To find which of 10 crystals that contain indium reaches a shear modulus of 101.97 GPa to within 4.00 GPa, candidates were calculated in turn using PET-MAD-S 1.6 as implemented in UPET.

The table below lists the candidates together with their volume per atom, taken from earlier calculations.

```
candidate,structure,volume per atom (Å³)
Al5InAs6,Pmm2,23.75
KInSn,half-Heusler,33.61
Li2AlInSe4,I-4,24.75
In5As2P3,R3m,26.77
Al3Ga4InAs8,P3m1,23.54
In3AsP2,I4/mmm,21.47
InAg2Sn,Cmmm,20.94
GaInBi2,R-3m,28.38
In3Ag3BiSb,Pm,24.58
YSc2InN4,R3m,12.41
```

The choice was guided by earlier results for crystals that contain indium, in which a larger volume per atom usually accompanied a lower shear modulus. A calculation for In3Ag3BiSb, the first candidate, yields 11.34 GPa. Since the value falls short of the target, the next candidate is YSc2InN4, whose volume per atom is smaller at 12.41 Å³. Its result is 119.13 GPa. This is too high, so a crystal with a larger volume per atom is taken next: InAg2Sn, with a volume per atom of 20.94 Å³. It gives 13.60 GPa. The search ended without a match. Taken together, the results and the rule that guided the search place the sought crystal at a volume per atom between 12.41 Å³ and 20.94 Å³, yet none of the remaining candidates falls within that interval. The closest value obtained was that of YSc2InN4, at 119.13 GPa.